**A target band gap among crystals of two elements**

Among 13 crystals of two elements, we look for one with a band gap of 2.97 eV, to within 0.20 eV. Each candidate is calculated in turn, with MVS in VASP. The structures used here had already been relaxed with r2SCAN.

The mean atomic mass is already known for every candidate, as listed below.

| candidate | structure | mean atomic mass (u) |
|---|---|---|
| MoB | Cmcm | 53.38 |
| MgTe | NiAs type | 75.95 |
| MgTe | rock salt | 75.95 |
| Cu4Ag3 | I4/mmm | 82.54 |
| BiSb | R3m | 165.37 |
| NbS | NiAs type | 62.48 |
| V7Ni | I4/mmm | 51.91 |
| NbN | WC type | 53.46 |
| MgO | rock salt | 20.15 |
| SnO2 | Fd-3m | 50.24 |
| ZnS | P6_3mc | 48.72 |
| SrO | rock salt | 51.81 |
| V7Cu | I4/mmm | 52.52 |

We can use a trend from earlier results. For crystals of two elements, the band gap is mostly smaller where the mean atomic mass is higher.

The first candidate is NbN, and its band gap comes out as 0.00 eV.

Too low, so we move to a lower mean atomic mass and try MgO (20.15 u), which gives 5.98 eV.

A linear estimate from the last two results points to a mean atomic mass of roughly 36.92 u. The closest remaining candidate is ZnS, at 48.72 u, which gives 3.40 eV.

The last two results, joined by a straight line, suggest a mean atomic mass of about 53.48 u. Nearest among the rest is MoB with 53.38 u, and it comes out at 0.00 eV.

Since the result is below the target, we pick SnO2, with a lower mean atomic mass of 50.24 u. Result: 2.84 eV.

This is the crystal we were looking for, found after five runs.